Target mean nearest-neighbour distance for LiHfTiBiO6 (F-43m): search over pressure

Calculations with r2SCAN in VASP are used to determine the pressure at which the mean nearest-neighbour distance of LiHfTiBiO6 (F-43m) equals 2.0816 Å, within 0.0020 Å. Calculations are available only at the following settings: 0, 3, 6, 9 and 12 GPa.

Starting at 0 GPa, the calculation returns 2.1134 Å. It is known that pressure usually brings the atoms closer together. As the value was too high, the search moved to 3 GPa, and the result was 2.1024 Å. A straight line through the last two runs reaches the target at about 8.7 GPa. The nearest available setting is 9 GPa, which gives 2.0826 Å. This is within the tolerance, and the search was stopped after three runs.